Looking for a band gap of 3.9 eV within 0.1 eV among 11 crystals that contain iodine, calculating one candidate at a time with WC in Quantum ESPRESSO 7.5.

For a start, here is the mean nearest-neighbour distance of each candidate from earlier calculations.

```
candidate	structure	mean nearest-neighbour distance (Å)
CsBaI3	Pnma	3.49
TlAgI2	I4/mcm	3.01
InTlAg2I4	I422	3.01
NaAgIBr	R3m	2.93
La2I3Br3	P-6	3.17
CsPbI3	Pnma	3.29
CsI	rock salt	3.83
BaSrIN	R3m	2.87
InAgI2	I4/mcm	3.00
In4I2BrCl	Cm	3.07
KI	rock salt	3.52
```

For crystals that contain iodine, past results show mean nearest-neighbour distance and band gap mostly rising together: a larger mean nearest-neighbour distance, a larger band gap. That steers the search.

1. Run 1 is TlAgI2, and the band gap comes out as 1.2 eV.
2. Below target. Next is KI, with a larger mean nearest-neighbour distance (3.52 Å). Result: 3.9 eV.

This one fits 3.9 eV within the tolerance, so the search ends here after two runs.